This search looks for the share of Mo replaced by Ta that brings the lattice parameter c of WMo3N4 (P-6m2) to 2.8595 Å within 0.0008 Å. All runs use HSE06 in the unnamed code. Only the settings 0, 33.3, 66.7 and 100 % were available for the runs.

A first run is made at 66.7 % and gives 2.8530 Å. Since the value is below the target and a single run gives no direction, a second run follows at 100 %, giving 2.8593 Å. With this value inside the tolerance, the search stops after two runs.